The aim was to find which of 11 crystals of space group Fd-3m had a band gap of 1.640 eV, within 0.200 eV. The band gap was calculated with HSE06@PBE in GPAW, one candidate at a time. The geometries used here came from an earlier relaxation with r2SCAN. The mean atomic mass was already known for every candidate, as listed below.

```json
[
  {"candidate": "Ge3N4", "mean atomic mass (u)": 39.13},
  {"candidate": "GeSnTe2", "mean atomic mass (u)": 111.63},
  {"candidate": "La2Zr2O7", "mean atomic mass (u)": 52.02},
  {"candidate": "Sn3N4", "mean atomic mass (u)": 58.88},
  {"candidate": "TaTlO3", "mean atomic mass (u)": 86.67},
  {"candidate": "In2Sn2O7", "mean atomic mass (u)": 52.64},
  {"candidate": "In2Si2O7", "mean atomic mass (u)": 36.16},
  {"candidate": "GeO2", "mean atomic mass (u)": 34.88},
  {"candidate": "Y2Zr2O7", "mean atomic mass (u)": 42.93},
  {"candidate": "In2Ge2O7", "mean atomic mass (u)": 44.26},
  {"candidate": "SiO2", "mean atomic mass (u)": 20.03}
]
```

The choice of candidates followed earlier results for crystals of space group Fd-3m, in which a higher mean atomic mass mostly came with a smaller band gap.

The first candidate was Ge3N4, with a band gap of 3.347 eV.

This was too high, so a crystal with a higher mean atomic mass came next: Sn3N4, with 58.88 u. It gave 1.541 eV.

This crystal met the tolerance, and the search stopped after two runs.